**Screening single layers for a target ionisation energy**

This search covers 8 single layers. It seeks an ionisation energy of 6.489 eV (tolerance 0.100 eV) and calculates it with HSE06 in VASP 6.6.1 for one candidate at a time. The structures used here were relaxed with PBE in advance. Earlier calculations give the following band gap for the candidates.

```
candidate    band gap (eV)
CdSnI4               2.727
ZnCdF4               6.192
Ge4SeS3              2.082
InBi3Te3Se3          1.355
LiScCl4              4.652
Sb2SeS2              2.565
Hf3TeSe5             0.847
CrMoGe2Se6           1.479
```

The choice is guided by earlier results for single layers: where the band gap is larger, the ionisation energy is mostly higher as well.

The first candidate is LiScCl4. Its ionisation energy comes out at 8.816 eV. That is too high, so a crystal with a smaller band gap is next: Ge4SeS3, at 2.082 eV. It gives 5.136 eV. The last two results, on a straight line, call for a band gap near 3.027 eV. CdSnI4 comes closest with 2.727 eV and gives 6.317 eV. After three runs, the search stops without a result. The results so far and the rule behind the search put the band gap of the wanted crystal between 2.727 eV and 4.652 eV. No untried candidate lies in that range. The closest result was CdSnI4, with 6.317 eV.